We have 9 crystals that contain silver and want the one whose density of states near the Fermi level is 0.46 states/eV per atom, give or take 0.03 states/eV per atom. Each candidate is calculated separately with rSCAN in GPAW. Before these calculations, the structures had been relaxed with a different method, r2SCAN.

The mean atomic mass is already known for every candidate, as listed below.

| candidate | structure | mean atomic mass (u) |
|---|---|---|
| Cs2RbAgF6 | Fm-3m | 57.31 |
| Cs2KAgF6 | Fm-3m | 52.68 |
| NbAg | P4/mmm | 100.39 |
| In5Ni2Ag2Bi | P3m1 | 111.62 |
| InAg3 | Cu3Au type | 109.61 |
| Cs2NaAgF6 | Fm-3m | 51.07 |
| AlCu2Ag | R3m | 65.49 |
| CoAgSn2 | P-3m1 | 101.06 |
| YAgSn | P6_3mc | 105.16 |

A rule of thumb from earlier work on crystals that contain silver: where the mean atomic mass is higher, the density of states near the Fermi level is mostly lower. This guides the choice here.

The calculation for Cs2RbAgF6, the first candidate, gives 1.00 states/eV per atom.

That is too high, so the next candidate should have a higher mean atomic mass: NbAg, with 100.39 u. It gives 0.96 states/eV per atom.

To bring the value down, the next candidate needs a higher mean atomic mass. That is In5Ni2Ag2Bi, with 111.62 u, which gives 0.46 states/eV per atom.

So this crystal is the one, found after three runs.